Calculations with B3LYP in VASP, performed for one candidate at a time, were used to find which of 13 crystals that contain sulfur has a minimum direct gap of 3.047 eV, within 0.100 eV. For the geometries, we relied on an earlier relaxation with PBEsol.

The mean atomic mass of each candidate is already known and listed below.

| candidate | structure | mean atomic mass (u) |
|---|---|---|
| Cd6SeS5 | P3m1 | 76.14 |
| La2SO2 | P-3m1 | 68.38 |
| In2CdS4 | spinel | 67.18 |
| GePbSeS | R3m | 97.72 |
| Y2MoGeS8 | I-4m2 | 50.24 |
| Zn2SeS | R3m | 60.45 |
| Mg2Zn3Se2S3 | R3m | 49.89 |
| Mg5Se2S3 | R3m | 37.56 |
| Cd5SeS4 | I-4m2 | 76.93 |
| Zn5Se2S3 | Cm | 58.10 |
| Zn2SeS | P-4m2 | 60.45 |
| Cd2TeS | P3m1 | 96.12 |
| BiSbTe2S | Pm | 123.60 |

Among crystals that contain sulfur, a higher mean atomic mass has mostly gone with a smaller minimum direct gap in earlier results. The search was guided by this relation. With Cd6SeS5 as the first candidate, the minimum direct gap is 2.130 eV. With the value below the target, we turned to Zn5Se2S3, whose mean atomic mass is lower at 58.10 u, giving 3.025 eV. Since its value matches the target of 3.047 eV within the tolerance, this crystal is the one that was looked for.